We seek the pressure at which AlB7N8 (Cm) has a band gap of 1.963 eV, within 0.010 eV. The calculations use r2SCAN+D3(BJ) in VASP. The search is limited to the settings 0, 1, 2 and 4 GPa.

We start at 0 GPa. The result is 2.221 eV. An extreme setting was tried first. The value there is too high. Only one direction is left open. Setting 1 GPa is run next. It yields 2.141 eV.

The linear estimate from the last two runs is about 3.2 GPa. We run the nearest setting, 4 GPa. The result is 1.965 eV. This is within the tolerance. The search ends.